# Selection of a crystal from crystals of space group R-3m by its mean nearest-neighbour distance

Which of 14 crystals of space group R-3m has a mean nearest-neighbour distance of 2.151 Å, within 0.020 Å? The mean nearest-neighbour distance is calculated for one candidate at a time, with LDA in VASP 6.6.1. The mean atomic mass of each candidate is already known and is listed below.

```
candidate  mean atomic mass (u)
NaSbF4                       37
ZnCu                         64
HfTiC2                       63
ZrGeO4                       38
Y2CF                         52
AgBiF4                       65
Mg2Cu3Ag                     58
Fe2Pt3                      139
NaPF4                        22
RbKGe2O3                     45
Sc4C3                        31
CoPd                         83
Rb2Sn2O3                     65
ScInN2                       47
```

For crystals of space group R-3m, earlier results indicate that the mean atomic mass and the mean nearest-neighbour distance mostly rise together. Candidates were therefore chosen on this basis.

For the first candidate, NaSbF4, a value of 2.249 Å is found. With the result too high, NaPF4 is taken next, as its mean atomic mass of 22 u is lower. It gives 2.050 Å. A straight line through the last two results puts the target at a mean atomic mass of about 30 u. Of the remaining candidates, Sc4C3 comes closest (31 u), and it gives 2.164 Å. The target 2.151 Å is thereby met, so this crystal was taken as the one looked for.